At which biaxial strain in its plane does the film height of PtSeS (single layer) come to 2.556 Å, within 0.007 Å? This was determined from LDA calculations in GPAW. Runs can only be performed at the following settings: 0, +1, +2 and +3 %.

A first calculation was made at 0 %, giving 2.604 Å. +2 % was taken next, giving 2.516 Å. This follows because the first run, made at an extreme setting, was too high, so only settings on one side were left.

The linear estimate based on the last two points is about +1.1 %. Since +1 % is the nearest setting that can be used, it was run next and yields 2.560 Å. With this, the tolerance is satisfied and the search was stopped.